The lattice parameter a of La2Zn2SbAsO2 (P4mm) as a function of share of Zn replaced by Ga

For La2Zn2SbAsO2 (P4mm), the share of Zn replaced by Ga is sought at which the lattice parameter a equals 4.211 Å to within 0.006 Å. The calculations employ r2SCAN and were run in the unnamed plane-wave code. Only the settings 0, 6.25, 12.5 and 25 % are open to calculation in the present work.

The initial run was made at 25 % and produced 4.222 Å. The first run used the setting at one end of the range, and its value came out too high. That leaves only the settings on one side, so 6.25 % is tried next. It gives 4.175 Å. The target lies between the results at 6.25 % and 25 %, so the next run was made at 12.5 %, which lies between them. It gave 4.191 Å. Although the target of 4.211 Å lies between the results of the neighbouring settings 12.5 % and 25 %, neither result is within the tolerance, and the search concludes here. The closest is 25 %, with 4.222 Å. A linear estimate between the two results puts the target near 20.6 %.